This example searches among 14 crystals that contain scandium. The goal is a bulk modulus of 171.76 GPa, within 6.00 GPa. Each run calculates one candidate with PET-OMat-S in UPET. We already know the formation energy of every candidate from earlier calculations. The values are as follows.

| candidate | structure | formation energy (eV/atom) |
|---|---|---|
| ScVHg | I4mm | 0.11 |
| Li2ScTaRh4 | R-3m | -0.59 |
| ScGa3In2N6 | Cm | -0.48 |
| Sc5Al3N8 | Pm | -1.63 |
| Sc2Ga3InN6 | P31m | -0.75 |
| YSc2InN4 | Cmmm | -1.31 |
| ScIn4SbAs5N | P3m1 | -0.09 |
| Sc5Al2InN8 | I-4m2 | -1.34 |
| ScGa2InB4N8 | C2 | -0.65 |
| Sc2ZrN3 | P-3m1 | -1.96 |
| YSc3N | Pm-3m | -0.54 |
| ScAlGa2N4 | Pm | -0.99 |
| Sc2ZrHf5N2 | Amm2 | -0.72 |
| ScIn2N3 | Immm | -0.44 |

What do earlier results tell us? For crystals that contain scandium, the bulk modulus is mostly lower when the formation energy is higher. We pick candidates with this in mind.

The first candidate is ScGa3In2N6. Its bulk modulus comes out as 141.46 GPa.

The value falls short of the target. Next is Sc2Ga3InN6, with a lower formation energy, namely -0.75 eV/atom. The calculation gives 140.13 GPa.

The value for Sc2Ga3InN6 went away from the target. The formation energy is clearly not the only factor. The search continues. We are too low. A crystal with a lower formation energy should help. ScAlGa2N4 has -0.99 eV/atom and gives 161.48 GPa.

A linear estimate from the last two results gives a formation energy of about -1.11 eV/atom. Among the crystals left, YSc2InN4 is nearest, at -1.31 eV/atom. There we get 167.58 GPa.

This crystal is the one we were looking for.